The aim is to find the pressure at which the volume per atom of KBr (CsCl type) reaches 24.203 Å³, within 0.300 Å³. Calculations with PBEsol in SIESTA are used to answer this. Runs can be performed at 0, 2, 4 and 8 GPa, and at no settings in between.

A first calculation at 0 GPa returns 30.600 Å³. At this point the result is too high. It is known that pressure lowers the volume per atom. This points the search toward 4 GPa, where the value is 26.420 Å³. A linear estimate from the last two results places the target near 6.1 GPa, so the next run is at 8 GPa, the closest available setting. It yields 24.162 Å³. The value is close enough to the target, and the search ends after three runs.